A band gap of 1.7 eV, with a tolerance of 0.2 eV, is to be found among 11 crystals that contain germanium. Each candidate is calculated separately with r2SCAN+D3(BJ) in the unnamed plane-wave code. Values of formation energy known from earlier calculations are listed below for each candidate:

| candidate | formation energy (eV/atom) |
|---|---|
| Sr2SiGeN4 (I-4) | −1.094 |
| Si3GeS8 (I-42m) | −0.697 |
| ThPt2Ge2 (P4/nmm) | −0.999 |
| Ag2HgGeSe4 (I-42m) | −0.224 |
| TiGeO4 (Cmmm) | −2.596 |
| Mg2GeSnO6 (C2/m) | −2.235 |
| Mg2SiGeSe6 (R3) | −0.671 |
| HfGeO4 (I4_1/amd) | −2.841 |
| GaInGe2Te6 (P312) | −0.209 |
| Si5Ge2C5 (Cm) | 0.550 |
| HfTiGe (R3m) | −0.205 |

Previous results on crystals that contain germanium were used as a guide. For these, a higher formation energy has mostly been accompanied by a smaller band gap.

Starting with Mg2GeSnO6, a value of 3.3 eV is found.

The value is too high. A candidate with a higher formation energy, Sr2SiGeN4 at −1.094 eV/atom, was calculated next and yields 4.1 eV.

The rule of thumb fails for Sr2SiGeN4, whose result is further from the target. This shows that formation energy is not the whole story, and the search continues. As the result is above the target, Si5Ge2C5 was chosen next for its higher formation energy (0.550 eV/atom). This gives 0.0 eV.

From a straight line through the two most recent results, a formation energy of about −0.132 eV/atom is expected to meet the target. HfTiGe, with −0.205 eV/atom, is nearest among those left and yields 0.0 eV.

The value is too low. A candidate with a lower formation energy, Si3GeS8 at −0.697 eV/atom, was calculated next and yields 1.6 eV.

The search therefore stops here, since this is the crystal that was sought.